At which pressure does NiAg2Sn (Heusler) attain a volume per atom of 17.004 Å³, to within 0.100 Å³? This was determined from PET-OMat-S calculations performed with UPET 0.3.1. Calculations are available only at the following settings: 0, 3, 6 and 12 GPa.

An initial calculation at 3 GPa yields 16.824 Å³. Because pressure lowers the volume per atom, a value that is too low indicates on which side the target lies. The next run was therefore made at 0 GPa and yielded 17.331 Å³. Neither 0 GPa nor 3 GPa, although adjacent and bracketing the target of 17.004 Å³, yields a result within the tolerance. The closest is obtained with 3 GPa, at 16.824 Å³. A linear estimate between the two results gives about 1.9 GPa for the point at which the target would be met.